### NaY2ScS4 (C2/m): strain along [010] under uniaxial stress required for a target mean nearest-neighbour distance

For NaY2ScS4 (C2/m), the aim is a mean nearest-neighbour distance of 2.6982 Å, within 0.0008 Å, by adjusting the strain along [010] under uniaxial stress. Each run is calculated with PBE in the unnamed plane-wave code. Runs could be performed at -3, -1.5, 0, +1.5 and +3 % and at no other settings.

The initial run at +1.5 % yields 2.7013 Å. The value so far is too high. Since stretching a crystal usually moves its atoms apart, the next setting is -1.5 %, which gives 2.6919 Å. By a linear estimate from the last two runs, the target lies at about +0.5 %. The nearest setting, 0 %, yields 2.6980 Å. With this value inside the tolerance, no further runs are needed.